Problem: at which biaxial strain in the (0001) plane does the density of Si9Sn7 (R3m) reach 4.76 g/cm³, within 0.02 g/cm³? We answer this with calculations using LDA in CP2K. Runs are possible only at the settings -4.5, -3, -1.5 and 0 %.

Step 1: run at 0 %. The value is 4.50 g/cm³. The value so far is too low. We know that stretching a crystal usually lowers its density. This tells us which side to search. The next setting is -1.5 %, and it gives 4.61 g/cm³. We draw a straight line through the last two results. It meets the target near -3.5 %. We run at -3 %, the closest setting, and get 4.70 g/cm³. A straight line through the last two runs reaches the target at about -4.0 %. The nearest available setting is -4.5 %. It gives 4.80 g/cm³. The results for -4.5 % and -3 % lie on either side of 4.76 g/cm³. These two settings are neighbours. Neither is within the tolerance. We therefore keep -4.5 %, whose result is 4.80 g/cm³. The target would be reached at about -3.9 % on a straight line between them.